Using PBEsol in VASP 6.6.1, we look for the biaxial strain in the (100) plane that brings the mean nearest-neighbour distance of SiGe3O8 (P2) to 1.8233 Å, within 0.0010 Å. Runs are available at -2.25, -1.5, -0.75 and 0 % and at no other setting, so the answer must be one of these.

A first calculation at 0 % gives 1.8256 Å. The value so far is too high. Since stretching a crystal usually moves its atoms apart, we move to -0.75 %, which gives 1.8199 Å. No available setting meets the tolerance. The target of 1.8233 Å falls between -0.75 % and 0 %, of which 0 % comes closer with 1.8256 Å. Interpolating linearly between them, we expect the target at roughly -0.30 %.